The target is a band gap of 0.276 eV for InBP2 (P-4m2), within 0.010 eV, and the setting to be found is the biaxial strain in the (001) plane. All runs use PBE in Quantum ESPRESSO 7.5. The available settings are limited to 0, +1, +2 and +3 %, and no runs are possible between or beyond them.

The first run, at 0 %, gives 0.153 eV. The starting setting sat at the edge of what is available, and the value it produced is too low. That leaves only settings on one side. Running +1 % next gives 0.283 eV. This is within the tolerance, so the search ends here after two runs. By interpolation between the runs, the setting for exactly 0.276 eV is about +0.95 %.